The task is to pick, from 11 single layers that contain oxygen, a crystal with an ionisation energy of 5.088 eV within 0.090 eV. We calculate the ionisation energy with PBE in VASP, one candidate at a time. For each candidate the mean nearest-neighbour distance is already known from earlier calculations. These values are collected below.

```
candidate  mean nearest-neighbour distance (Å)
MnPO3                                     1.70
Bi2S2O                                    2.52
Hg6Si2O7                                  1.83
CdAsO3                                    1.88
SrBi2O4                                   2.15
Sc4Se3O3                                  2.25
Hg2WO4                                    1.94
ZnSnO2                                    2.08
TiO2                                      1.98
MoO2                                      2.04
Be2SnSe6O                                 2.23
```

Since earlier results for single layers that contain oxygen show that a larger mean nearest-neighbour distance mostly goes with a lower ionisation energy, this trend serves as a guide in the search.

1. The search opens with SrBi2O4, whose ionisation energy is 4.730 eV.
2. That falls short, so a crystal with a smaller mean nearest-neighbour distance is next. For ZnSnO2, with a mean nearest-neighbour distance of 2.08 Å, we find 5.140 eV.

It matches the target of 5.088 eV, and the search stops with this crystal.